Lattice parameter a of Si3N4 (P6_3/m) as a function of pressure

Question: at which pressure does the lattice parameter a of Si3N4 (P6_3/m) reach 7.534 Å, within 0.005 Å? The answer is obtained from PBEsol calculations in VASP. Calculations are available only at 0, 3, 6 and 9 GPa.

The first run, at 0 GPa, gives 7.627 Å. It is known that pressure usually shortens the lattice parameters. As the value so far is too high, the search continued with 3 GPa. The result was 7.595 Å. A straight line through the last two runs reaches the target at about 8.7 GPa. The nearest available setting is 9 GPa, which gives 7.536 Å. This satisfies the tolerance for the target value 7.534 Å, and the search ends after three runs.

Complete list of runs, in order of execution:

| pressure (GPa) | a (Å) |
|---|---|
| 0 | 7.627 |
| 3 | 7.595 |
| 9 | 7.536 |